**Crystals that contain calcium with a prescribed shear modulus**

Calculations with SevenNet-0 in SevenNet, one candidate at a time, are to find which of 9 crystals that contain calcium has a shear modulus of 52.17 GPa within 2.00 GPa.

Earlier calculations give the volume per atom of each candidate, as listed in the table below.

| candidate | volume per atom (Å³) |
|---|---|
| SrCa6Pb (P4/mmm) | 39.1 |
| Ca2IrSnO6 (P4/mmm) | 13.0 |
| SrCaMg2O8 (P-1) | 11.8 |
| SrCa6Ge (P4/mmm) | 37.1 |
| SrCa6Sn (P4/mmm) | 38.3 |
| Ca2ZnCl2O2 (I4/mmm) | 16.8 |
| CaTiO3 (cubic perovskite) | 11.8 |
| CaSc2CO2 (I4/mmm) | 15.3 |
| Ca3GeP (Pm-3m) | 31.2 |

In crystals that contain calcium, as earlier results show, the shear modulus mostly falls as the volume per atom rises, being lower where the volume per atom is larger, and the choice follows this.

The calculation for CaTiO3, taken first, yields 97.69 GPa. Too high. Moving to a larger volume per atom, the next candidate is SrCa6Ge (37.1 Å³), which gives 5.34 GPa. The result is too low, which points to a smaller volume per atom. The next candidate is therefore Ca2ZnCl2O2, with a volume per atom of 16.8 Å³, and it gives 31.68 GPa. Since the result is too low, Ca2IrSnO6 is taken next, with its smaller volume per atom of 13.0 Å³. It gives 51.30 GPa. This crystal is therefore the one sought, found after four runs.